Choosing biaxial strain in the (11-20) plane to set the density of AlGaInP3 (P3m1)

Question: what biaxial strain in the (11-20) plane gives AlGaInP3 (P3m1) a density of 3.770 g/cm³, within 0.006 g/cm³? The runs below use PBEsol as implemented in VASP 6.6.1. Available settings: 0, +0.75, +1.5 and +2.25 %. Calculations at other settings are not possible.

Run one, at 0 %: 3.847 g/cm³.

Result so far: too high. It is known that stretching a crystal usually lowers its density, which points to +1.5 %. That run gives 3.768 g/cm³.

That is within the tolerance, so the search ends here.

By interpolation, the setting for exactly 3.770 g/cm³ is about +1.462 %.